## A wanted band gap and where to find it among crystals of space group Pm that contain oxygen

Using r2SCAN+rVV10 in VASP, we calculate the band gap of 11 crystals of space group Pm that contain oxygen one at a time until we find one that reaches 2.51 eV within 0.10 eV. Before these calculations were made, the crystal structures had been relaxed with a different method, r2SCAN.

The table below lists the mean atomic mass of every candidate, which is known in advance.

```
candidate,mean atomic mass (u)
MgZn3O4,36
MgCdGe2O4,43
TaNbO5,51
SiGe2SnO8,35
MgCdSn2O4,55
TiWO5,45
Hf2NbWO8,63
HfTiNbWO8,53
MgZnO2,30
MgCdPb2O4,77
MgZn2CdO4,41
```

Since earlier results for crystals of space group Pm that contain oxygen mostly pair a higher mean atomic mass with a smaller band gap, we can use the mean atomic mass to steer the search among these candidates.

We start with TiWO5, whose band gap comes out as 1.67 eV. As the last result is too low, we pick MgZnO2, whose mean atomic mass of 30 u is lower, and find 2.44 eV. With this result inside the tolerance, we have found the crystal we were looking for.